I looked for the thickness of a film with (010) faces at which the electron affinity of Cd4Se3S (Cm) reaches 4.087 eV, within 0.040 eV, by calculating it with revPBE+D3(BJ) in GPAW 26.7.0. Prior to these calculations, the crystal structures were relaxed with PBEsol. Only 4.3, 6.4, 8.5 and 10.6 Å can be used as settings.

A first run at 8.5 Å results in 4.003 eV. The result falls short of the target, but from one run I cannot tell whether to increase or decrease the setting. A second run at 10.6 Å gives 4.094 eV. This falls within the tolerance, which ends the search after two runs.